# Searching among crystals of three elements for a given elastic constant C12

We have 10 crystals of three elements and want one with an elastic constant C12 of 293.21 GPa, allowing 10.00 GPa. Calculations with MACE-MPA-0 in MACE 0.3.16 are made for one candidate at a time. The mean nearest-neighbour distance of each candidate is known from earlier calculations and is listed below.

| candidate | structure | mean nearest-neighbour distance (Å) |
|---|---|---|
| ZrMoN2 | P6_3/mmc | 2.2113 |
| Al3Sb2As | P3m1 | 2.5775 |
| Li6MnCl8 | Fm-3m | 2.5664 |
| TaCrN2 | P4/mmm | 2.1176 |
| Ni8CN | P4/mmm | 1.9968 |
| Ir4SiGe | P-6m2 | 2.5216 |
| PdPt3Sb8 | R-3 | 2.7132 |
| In5B2Sb7 | R3m | 2.6221 |
| AlGaMo6 | Pm-3 | 2.5512 |
| CdNi2O4 | spinel | 2.0175 |

A useful guide comes from earlier results for crystals of three elements. Those with a larger mean nearest-neighbour distance mostly have a lower elastic constant C12, so we pick candidates with this in mind.

First we calculate In5B2Sb7 and find 32.99 GPa. Too low, then, and so the next candidate should have a smaller mean nearest-neighbour distance. We take TaCrN2 (2.1176 Å) and find 298.22 GPa. That is close enough to the target of 293.21 GPa, so this crystal is our answer.